Finding the share of Mg replaced by Hf that gives MgB2 (P6/mmm) a target lattice parameter c

We search for the share of Mg replaced by Hf that brings the lattice parameter c of MgB2 (P6/mmm) to 3.470 Å within 0.003 Å, using PBEsol in GPAW. Runs are available at 0, 33.3, 66.7 and 100 % and at no other setting.

The first run, at 33.3 %, gives 3.479 Å. Since the value exceeds the target and one run gives no direction, we add a run at 66.7 %. It returns 3.477 Å. The value moves toward the target without reaching it, so the next run goes further, to 100 %, and yields 3.460 Å. Settings 66.7 % and 100 % are neighbours, and their results enclose the target of 3.470 Å. Neither result lies within the tolerance, so the search stops without a match. The nearest result belongs to 66.7 % (3.477 Å), and a straight line between the two reaches 3.470 Å at roughly 80 %.

All runs described so far appear below, listed in the order of execution.

| share replaced (%) | c (Å) |
|---|---|
| 33.3 | 3.479 |
| 66.7 | 3.477 |
| 100 | 3.460 |